**Locating a target density among crystals of space group P4/mmm**

A density of 4.04 g/cm³, within 0.40 g/cm³, is sought among 10 crystals of space group P4/mmm, calculating the candidates one by one with SevenNet-0 in SevenNet. For all candidates, the mean atomic mass is known in advance:

```
candidate,mean atomic mass (u)
HfSn2Pb3O9,79
Ba2ZrHfS6,74
Sn2AsP,86
TaRhRu2,122
Ca2MgAsN,39
Ca2VFeO6,28
KScHf2O6,54
Ta3WMo2,153
BeNiPt2,114
Ca2VNiO6,29
```

In crystals of space group P4/mmm, as earlier results show, the density mostly rises with the mean atomic mass, being higher where the mean atomic mass is higher, and the choice follows this.

1. The calculation for Ta3WMo2, taken first, yields 14.95 g/cm³.
2. Too high. Moving to a lower mean atomic mass, the next candidate is KScHf2O6 (54 u), which gives 6.59 g/cm³.
3. Since the result is too high, Ca2VNiO6 is taken next, with its lower mean atomic mass of 29 u. It gives 4.27 g/cm³.

This crystal is therefore the one sought, found after three runs.